**Finding the biaxial strain in the (0001) plane that gives TiFeBi2O6 (R-3) a chosen band gap**

At which biaxial strain in the (0001) plane does the band gap of TiFeBi2O6 (R-3) reach 0.54 eV, to within 0.04 eV? We answer this with r2SCAN calculations in VASP. We can run the calculations at -3, -1.5, 0, +1.5 and +3 %, and at no other settings.

We start at -3 % and obtain 0.15 eV. Since the first run already used a setting at the edge of the range and gave too low a value, only one direction is left. The run with -1.5 % gives 0.34 eV. A linear estimate from the last two runs puts the target near +0.1 %. We run at 0 %, the closest setting available, and get 0.53 eV. This result is close enough to 0.54 eV, so we stop here.